Searching crystals that contain tungsten for a target minimum direct gap

Among 9 crystals that contain tungsten, which one comes to a minimum direct gap of 0.94 eV, within 0.05 eV? To find out, PBE calculations are run in GPAW, one crystal at a time. All structures used here come from an earlier relaxation with rev-vdW-DF2. The mean atomic mass of each candidate is already known and is listed below.

\begin{tabular}{lrr}
\hline
candidate & structure & mean atomic mass (u) \\
\hline
WMoO6 & Pmn2\_1 & 47.0 \\
WSiSb2O8 & Pm & 48.6 \\
WMoTe3S & P3m1 & 115.8 \\
WMo3Te5Se3 & P3m1 & 112.2 \\
WMoS4 & P-3m1 & 68.0 \\
WMo3S8 & Pmm2 & 60.7 \\
WS2 & R3m & 82.7 \\
WSiP2O8 & Pm & 33.5 \\
WMoTe4 & C2/m & 131.7 \\
\hline
\end{tabular}

In previous results for crystals that contain tungsten, the minimum direct gap is mostly smaller when the mean atomic mass is higher. That trend guides which candidate to try. For WMo3S8, the first candidate, the result is 1.45 eV. Too high, so a higher mean atomic mass is wanted next. WS2, with 82.7 u, gives 1.88 eV. WS2 does not follow the rule of thumb: its result is further from the target. Other factors besides mean atomic mass play a part, so we go on. Since the value lies above the target, we take WMoTe4, whose mean atomic mass is higher at 131.7 u. Its result is 0.95 eV. So this crystal meets the target 0.94 eV, and no further candidates need to be checked.